**Screening crystals of space group P3m1 by effective electron mass**

Among 11 crystals of space group P3m1, the aim was an effective electron mass of 0.07 mₑ to within 0.01 mₑ. Each candidate was calculated in turn with GLLB-SC in GPAW. Structural relaxation had been done separately, with r2SCAN.

The table below lists the minimum direct gap of each candidate from earlier calculations.

| candidate | minimum direct gap (eV) |
|---|---|
| MgCdHgSe3 | 1.0 |
| Mg3Zn3TeS5 | 1.2 |
| BeCd2SeS2 | 2.0 |
| MgCdHgS3 | 1.8 |
| Si7SnC8 | 3.2 |
| Zn5HgTe6 | 0.9 |
| MgCdHgTe3 | 0.8 |
| Cd5HgS6 | 1.7 |
| BeCd2Se3 | 1.9 |
| MgZn3O4 | 3.0 |
| ScInO3 | 4.3 |

Earlier results for crystals of space group P3m1 showed that those with a larger minimum direct gap mostly had a larger effective electron mass, and this guided the choice. The search began with ScInO3, at 0.41 mₑ. Too high: the next choice was MgCdHgSe3, whose minimum direct gap was smaller at 1.0 eV. The result was 0.09 mₑ. The linear estimate pointed to a minimum direct gap of about 0.8 eV. Among the remaining candidates, MgCdHgTe3 was nearest with 0.8 eV, and it gave 0.07 mₑ. With this result the crystal was identified, and the search was complete.